### Biaxial strain in the (001) plane required for a given mean nearest-neighbour distance in CaF2 (fluorite)

Target: mean nearest-neighbour distance of CaF2 (fluorite) equal to 2.3850 Å, within 0.0030 Å. The biaxial strain in the (001) plane needed is found from PET-OMat-S+D3(BJ) calculations in UPET 0.3.1. Only the settings -2.4, -1.2, 0, +1.2 and +2.4 % are available for calculation.

The first run is made at −1.2 %. Result: 2.3576 Å. The value so far is too low. Since stretching a crystal usually moves its atoms apart, the next setting was taken on the side this indicates: 0 %, which gave 2.3713 Å.

The last two runs, joined by a straight line, put the target near +1.2 %. At +1.2 %, the nearest available setting, 2.3854 Å is obtained. This meets the target of 2.3850 Å within the tolerance. No further runs were made.